Which of 12 crystals that contain tungsten has a bulk modulus of 211 GPa, within 6 GPa? Candidates are calculated one at a time with PBEsol using the unnamed code.

Previously calculated values of the volume per atom are shown below. Each row is one candidate.

| candidate | structure | volume per atom (Å³) |
|---|---|---|
| Rh2WMo | P4/mmm | 14.4 |
| Ta2WCN2 | Amm2 | 10.5 |
| Nb2W3 | R-3m | 16.3 |
| TaWMoP3 | P3m1 | 14.6 |
| WO3 | P6/mmm | 15.0 |
| Nb3W | P4/mmm | 16.9 |
| TiW2CN2 | P-6m2 | 9.9 |
| TiTaW2 | P4mm | 16.2 |
| RuWGe2 | Heusler | 14.3 |
| HfNb2WN4 | P-6m2 | 10.5 |
| Ta2WMoN4 | Amm2 | 10.3 |
| Nb2WCN2 | P3m1 | 10.6 |

Candidates are chosen with one trend in mind. In earlier results for crystals that contain tungsten, those with a larger volume per atom mostly show a lower bulk modulus.

The first crystal tried is Nb2WCN2, with a bulk modulus of 353 GPa.

The last result is too high. A larger volume per atom should help, so TiTaW2 (16.2 Å³) is calculated. It gives 220 GPa.

By a straight line through the last two results, the target lies near a volume per atom of 16.6 Å³. The next candidate is Nb3W, with 16.9 Å³. It gives 213 GPa.

The result is within the tolerance of the target. This crystal is the answer, found after three runs.